# Search of crystals that contain manganese for a crystal of given volume per atom

The aim is to find, among 9 crystals that contain manganese, a crystal with a volume per atom of 35.928 Å³, to within 1.000 Å³. Each candidate is calculated in turn with MACE-MPA-0 in MACE 0.3.16.

For guidance, here is the mean atomic mass of each candidate, known beforehand.

```
candidate   structure  mean atomic mass (u)
Mn3O4        I4_1/amd                  32.7
MnZn2Cu        P4/mmm                  62.3
MnFe2Co2Ni     P4/mmm                  57.2
MnCoOsSi        F-43m                  83.0
CaMn2Ga2       I4/mmm                  57.9
MnFeC2O6          R-3                  23.1
SrMnIn2        I4/mmm                  93.0
MnCd3Te4         Pmm2                 112.8
NaMn2InTe4      I-42m                  94.8
```

For crystals that contain manganese, earlier results show mean atomic mass and volume per atom mostly rising together: a higher mean atomic mass usually means a larger volume per atom. I pick candidates accordingly. The first candidate is Mn3O4, and its volume per atom comes out as 11.979 Å³. That is too low, so I turn to a crystal with a higher mean atomic mass: NaMn2InTe4, at 94.8 u. It gives 35.703 Å³. The result is close enough to 35.928 Å³. I take this crystal as the answer.